The search covers 8 crystals of space group R3 and looks for an effective hole mass of 0.82 mₑ within 0.05 mₑ. Each candidate is calculated in turn with LDA in the unnamed plane-wave code. From earlier calculations, the candidates have the following values of band gap:

\begin{tabular}{lr}
\hline
candidate & band gap (eV) \\
\hline
Na2Li2Ta3NbO12 & 3.30 \\
ScAlGaInO6 & 3.31 \\
AlGa2InO6 & 2.91 \\
Sc2AlInO6 & 3.69 \\
ScAlGa2Se6 & 0.62 \\
ScAlGa2S6 & 1.27 \\
Na2Li2TaNb3O12 & 3.18 \\
ScAlGa2O6 & 3.98 \\
\hline
\end{tabular}

The choice is guided by earlier results for crystals of space group R3: a larger band gap there mostly comes with a larger effective hole mass. AlGa2InO6 comes first and gives 1.61 mₑ. Next, with a smaller band gap: ScAlGa2S6 (1.27 eV), giving 1.13 mₑ. This is too high, so the next candidate has a smaller band gap: ScAlGa2Se6, with 0.62 eV. It gives 0.79 mₑ. The search stops here, since this crystal matches 0.82 mₑ.